Which of 8 crystals of space group P3m1 that contain hydrogen comes to a band gap of 3.453 eV, within 0.100 eV? Calculations with r2SCAN in VASP 6.6.1, made one candidate at a time, answer this. The structures used here had previously been relaxed with PBEsol. The search draws on the known mean atomic mass of each candidate, given in this table.

```json
[
  {"candidate": "SrGaSiH", "mean atomic mass (u)": 47},
  {"candidate": "KAgB2H8", "mean atomic mass (u)": 15},
  {"candidate": "Sr4AlGa3Si4H4", "mean atomic mass (u)": 44},
  {"candidate": "BaAlSiH", "mean atomic mass (u)": 48},
  {"candidate": "SrAlSiH", "mean atomic mass (u)": 36},
  {"candidate": "AlGa3Si4Pb4H4", "mean atomic mass (u)": 74},
  {"candidate": "CuAgB2H8", "mean atomic mass (u)": 17},
  {"candidate": "NaAgB2H8", "mean atomic mass (u)": 13}
]
```

Earlier results show a tendency among crystals of space group P3m1 that contain hydrogen: a higher mean atomic mass mostly goes with a smaller band gap. This served as a guide for the choice. I began with SrAlSiH, which gave 0.768 eV. The value was too low. NaAgB2H8 has a lower mean atomic mass (13 u) and gave 3.813 eV. To bring the value down, I chose CuAgB2H8, whose mean atomic mass is higher at 17 u. Its result was 2.808 eV. A straight line through the last two results put the target at a mean atomic mass of about 14 u. Of the remaining candidates, KAgB2H8 came nearest (15 u) and gave 3.495 eV. That places the crystal within the tolerance, and the search among the candidates ended there.